## The gap between filled and empty levels of SnSe2 (CdI2 type) as a function of share of Sn replaced by Hf

This brief looks for the share of Sn replaced by Hf at which SnSe2 (CdI2 type) has a gap between filled and empty levels of 0.138 eV, to within 0.020 eV. The calculations use LDA and are run with GPAW with local orbitals. Before these calculations, all structures were relaxed with HSE06+D3. For reference, the available settings are 0, 5.56, 11.11 and 16.67 %, and no others.

The first run, at 11.11 %, gives 0.481 eV. That lies too high. To see how the value responds, a second run follows at 0 %, giving 0.617 eV. That step led in the wrong direction. At 16.67 %, on the opposite side, the result is 0.126 eV. With this, the target of 0.138 eV is reached within the tolerance, and no further runs are needed.